### Selecting one of the crystals of space group Pm that contain silicon by shear modulus

Which of 9 crystals of space group Pm that contain silicon has a shear modulus of 61.5 GPa, within 1.0 GPa? I calculated the shear modulus with SevenNet-0 in SevenNet, one candidate at a time.

The table below lists the formation energy of each candidate, taken from earlier calculations.

```
candidate,formation energy (eV/atom)
Hf2TiTaSi4,-0.76
Si5Ge8Sn6C,0.21
Ni6Pd2SiGe7,-0.36
Co2NiPdSi3Ge,-0.50
V2W2Si5Ge3,-0.29
Hf2TiNbSi4,-0.78
CoPdSi,-0.54
Hf2TiVSi4,-0.68
PdRu3SiGe3,-0.41
```

I relied on a trend seen in earlier results for crystals of space group Pm that contain silicon: where the formation energy is higher, the shear modulus mostly falls.

The first candidate is CoPdSi, and its shear modulus comes out as 42.7 GPa.

Too low, so I looked for a lower formation energy and took Hf2TiNbSi4 (-0.78 eV/atom). The result is 61.9 GPa.

The candidate Hf2TiNbSi4 gives 61.9 GPa and meets the target of 61.5 GPa, after two runs.